# Which biaxial strain in the (0001) plane gives CuAgAuSn (P3m1) the volume per atom we want

At what biaxial strain in the (0001) plane does the volume per atom of CuAgAuSn (P3m1) come to 19.24 Å³ (within 0.02 Å³)? To find out, we ran r2SCAN calculations in VASP. Runs can only be done at the following settings: -3, -2, -1 and 0 %.

Our first run is at 0 %, with a result of 19.69 Å³.

So far the result is too high. The physics helps here: stretching a crystal usually gives it more volume. Following that, we go to -2 %, which gives 19.31 Å³.

Right direction, but still short of the target. We continue to -3 % and get 19.25 Å³.

With that, the result is inside the tolerance and no further runs are needed.